The aim is to find the share of Te replaced by S at which In2Te3 (Imm2) has a volume per atom of 27.8 Å³, within 0.5 Å³. Each run is a PBE calculation in the unnamed code. Only the settings 0, 33.3, 66.7 and 100 % are available for runs.

Starting at 33.3 % gives 34.7 Å³.

Since one run cannot show the direction, and the value is above the target, the next run is at 100 %. It yields 28.0 Å³.

That meets the target of 27.8 Å³. Search complete.